# Data on FeNiW4B4 (C2/m): biaxial strain in the (100) plane and the resulting strain normal to the plane

At which biaxial strain in the (100) plane does the strain normal to the plane of FeNiW4B4 (C2/m) come to 1.993 %, within 0.300 %? Calculations with MACE-MPA-0 in MACE are used to answer this. Calculations are available only at the following settings: -3, -1.5, +1.5 and +3 %.

The search begins at +1.5 %, which gives -1.170 %. Because a crystal that is stretched in a plane usually gets thinner across it, a value that is too low points the search towards -1.5 %, where the result is 1.368 %. The last step went the right way but not far enough, so the next run is at -3 %. It gives 2.972 %. The target of 1.993 % is bracketed by the neighbouring settings -3 % and -1.5 %, but neither result lies within the tolerance. The closest is -1.5 %, which gives 1.368 %. A linear interpolation between the two results suggests that the target would be reached at around -2.1 %. No setting is therefore selected.